# Screening crystals of space group P3m1 by minimum optical phonon frequency

Which of 12 crystals of space group P3m1 has a minimum optical phonon frequency of 23.3 cm⁻¹, within 1.0 cm⁻¹? The minimum optical phonon frequency is calculated for one candidate at a time with SevenNet-l3i5+D3(BJ) in SevenNet. Earlier calculations give the volume per atom for each candidate. They are listed below.

```
candidate,volume per atom (Å³)
Zn2Cd5HgSe8,27.35
In4Se3S,28.98
Hf4SeS7,22.02
Zr2SeS3,22.85
Ca2I3Br,37.35
LaAgSeO,23.11
BeCd3Te2Se2,28.42
In4Te2SeS,31.94
LaAgTeO,25.38
ScAl3N4,11.37
MgHgS2,24.10
LaAgSO,21.58
```

In crystals of space group P3m1, volume per atom and minimum optical phonon frequency mostly move in opposite directions, according to earlier results. So a larger volume per atom points to a lower minimum optical phonon frequency. This guides the choice.

1. The first calculation, for Zr2SeS3, gives 28.5 cm⁻¹.
2. The result lies above the target. Next is MgHgS2, with a larger volume per atom of 24.10 Å³. It gives 47.8 cm⁻¹.
3. The result for MgHgS2 moved away from the target, against the rule of thumb. So the volume per atom is not all that counts. The search goes on. Since the value is too high, we look for a larger volume per atom. In4Se3S has 28.98 Å³. It gives 17.9 cm⁻¹.
4. Joining the last two results with a straight line gives a target volume per atom of about 28.10 Å³. Next is BeCd3Te2Se2, the closest left at 28.42 Å³. It gives 23.6 cm⁻¹.

This crystal is the one sought. No further candidates need checking.